We searched 10 point defects in crystals that contain selenium for a maximum gap near the Fermi level of 0.807 eV within 0.020 eV, running r2SCAN in GPAW 26.7.0 on one candidate at a time.

The distance to the site's neighbours of each candidate was known from earlier calculations:

```
candidate   crystal structure                      defect  mean distance to neighbours (Å)
VCu3Se4                 P-43m                    6.25% As                            2.367
Cd3Te2Se                 P31m                    8.33% As                            2.593
MoSe2                       –                25% V, sheet                            2.492
GaCuSe2                 I-42d                      25% Mg                            2.572
Ge2TeSe                   R3m  As-doped, cell of 28 atoms                            2.832
Be4Te3Se                P-43m  As-doped, cell of 32 atoms                            2.231
ZrSe2                  P2_1/c                      25% Ta                            2.669
LiGa2CuSe4                I-4  Sn-doped, cell of 32 atoms                            2.697
PtSnSe4                  Imma  In-doped, cell of 24 atoms                            2.757
Cd2SeS                   P3m1                    16.7% Ag                            2.598
```

We relied on a trend seen earlier for point defects in crystals that contain selenium, where those with a larger distance to the site's neighbours mostly had a smaller maximum gap near the Fermi level.

For the first candidate, As-doped Ge2TeSe, the maximum gap near the Fermi level came out as 0.427 eV. This was too low, so the next candidate had a smaller distance to the site's neighbours: Sn-doped LiGa2CuSe4, at 2.697 Å. It gave 0.653 eV. A linear estimate from the last two results gave a distance to the site's neighbours of about 2.605 Å. The closest remaining candidate was Cd2SeS with 16.7% Ag (2.598 Å), which gave 0.560 eV. Cd2SeS with 16.7% Ag did not follow the rule of thumb, and its result moved away from the target. The distance to the site's neighbours was clearly not all that mattered, and we kept going. To bring the value up, we picked MoSe2 with 25% V, with a smaller distance to the site's neighbours of 2.492 Å, and obtained 0.723 eV. The linear estimate pointed to a distance to the site's neighbours of about 2.437 Å. Among the remaining candidates, VCu3Se4 with 6.25% As was nearest with 2.367 Å, and it gave 0.817 eV. This was the crystal being looked for, and the search ended there.